Calculations with PBEsol in VASP 6.6.1 are used to find the strain along [010] under uniaxial stress at which AlGa3AsP3 (Cm) attains a density of 4.100 g/cm³, to within 0.006 g/cm³. Calculations are available only at the settings -3, -1.5, 0, +1.5 and +3 %.

Starting at 0 %, the calculation returns 4.032 g/cm³. The value obtained so far is too low. Since stretching a crystal usually lowers its density, the next run uses -1.5 %, which gives 4.065 g/cm³. Following a straight line through the two latest results leads to about -3.1 %. The nearest setting, -3 %, produces 4.099 g/cm³. This is within the tolerance, and the search ends after three runs.